Calculations with PBE in Quantum ESPRESSO are used to find at which share of In replaced by Ga the Young's modulus of ScIn3O6 (R3) equals 182 GPa, within 2 GPa. Calculations are available only at 0, 33.3, 66.7 and 100 %.

A first run at 0 % yields 167 GPa. At the first setting, which lies at the edge of the range, the value was too low. The search continues on the only side left, with 33.3 %, and the result is 175 GPa. A straight line through the last two runs reaches the target at about 62 %. The nearest available setting is 66.7 %, which gives 182 GPa. This meets the target of 182 GPa within the tolerance, which ends the search.